**The pressure required for a chosen lattice parameter a in BaZrAg2Te4 (Cmm2)**

We wish to determine the pressure for which BaZrAg2Te4 (Cmm2) has a lattice parameter a of 8.743 Å, allowing a tolerance of 0.009 Å. Each trial is a calculation with PBE, carried out in VASP. The admissible settings for a run are 0, 1, 2 and 4 GPa. No other values can be treated.

The first run, at 0 GPa, gives 8.814 Å. As the value found so far is too high and pressure usually shortens the lattice parameters, the search continues with 1 GPa. The result at this setting is 8.738 Å. This value is close enough to 8.743 Å, and the search is complete after two runs.